### Finding the biaxial strain in the (110) plane that gives SrRuO3 (I4/mcm) a chosen volume per atom

At which biaxial strain in the (110) plane does the volume per atom of SrRuO3 (I4/mcm) reach 12.67 Å³, within 0.01 Å³? Calculations with MACE-MPA-0 in MACE answer this. Calculations are available only at the following settings: 0, +0.5, +1 and +1.5 %.

We start at +0.5 % and obtain 12.61 Å³. The value so far is too low. Since stretching a crystal usually gives it more volume, the next setting should lie on the side this indicates, so we try +1 %. It gives 12.67 Å³. The search therefore ends after two runs, since the result is within the tolerance.